The search for a specified refractive index at 193 nm among crystals that contain scandium

Among 10 crystals that contain scandium, we seek one with a refractive index at 193 nm of 1.74 (within 0.05). Candidates are calculated singly, with r2SCAN in VASP, until one meets this. Earlier calculations give the band gap for every candidate, as set out in the following table.

| candidate | band gap (eV) |
|---|---|
| Lu3ScSb4 (Pm-3m) | 0.000 |
| ScGa3N4 (P-43m) | 2.759 |
| ScAg2AsS4 (P2/m) | 0.404 |
| ScInC3N6 (Cm) | 1.847 |
| ScAgO2 (R-3m) | 2.517 |
| ScCuS2 (P-4m2) | 1.488 |
| ScB3N4 (P-43m) | 3.317 |
| ScAg2SbS4 (P2/m) | 0.536 |
| ScAgS2 (I-42d) | 2.020 |
| ScN (zinc blende) | 2.812 |

For crystals that contain scandium, previous results indicate that the refractive index at 193 nm is mostly higher where the band gap is larger. The search makes use of this when choosing the next crystal.

For the first candidate, ScB3N4, the refractive index at 193 nm comes out at 2.36.

That is too high, so the next candidate is a crystal with a smaller band gap: ScAgS2, whose band gap is 2.020 eV. It gives 1.83.

From the last two results, a straight line suggests a band gap of about 1.800 eV. The remaining candidate closest to this is ScInC3N6 (1.847 eV), giving 2.00.

This goes against the rule of thumb: ScInC3N6 lies further from the target than before. Band gap is therefore not all that matters, and we carry on. Since the value exceeds the target, the next candidate should have a smaller band gap. This is ScCuS2, at 1.488 eV, which yields 1.77.

Since this agrees with 1.74, the crystal sought has been found, after four runs.